Dependence of the lattice parameter b of MgZn5O6 (C2) on share of Zn replaced by Cd

The question is at which share of Zn replaced by Cd the lattice parameter b of MgZn5O6 (C2) reaches 5.0118 Å, within 0.0200 Å. Calculations with SevenNet-0+D3(BJ) in SevenNet 0.13.0 answer it. Calculations are available only at 0, 20, 60, 80 and 100 %, so the answer must be chosen from these settings.

At 0 %, the starting point, the result is 4.5981 Å. A value below the target at the extreme first setting leaves only the settings on one side. Of these, 60 % comes next and yields 4.8175 Å. As the previous step helped but did not suffice, the setting is moved on to 80 %. The result is 4.9620 Å. A further step in the same direction, to 100 %, gives 5.0170 Å, the last one having fallen short of the target. With this result inside the tolerance, the search stops. Interpolating between the calculated settings, 5.0118 Å itself corresponds to roughly 98.1 %.